Pb2TeSe (R-3m): finding the biaxial strain in the (0001) plane that gives a chosen volume per atom

Which biaxial strain in the (0001) plane gives Pb2TeSe (R-3m) a volume per atom of 32.79 Å³, within 0.03 Å³? To find out, we ran PBE calculations in VASP at several settings. We were able to run the calculations at -1, -0.5, 0, +0.5 and +1 %, and at no other settings.

We begin at 0 %, which yields 32.63 Å³.
With the value too low, the choice of the next setting follows from the fact that stretching a crystal usually gives it more volume. Accordingly, +0.5 % is tried next, and it yields 32.79 Å³.
The search is therefore complete after two runs.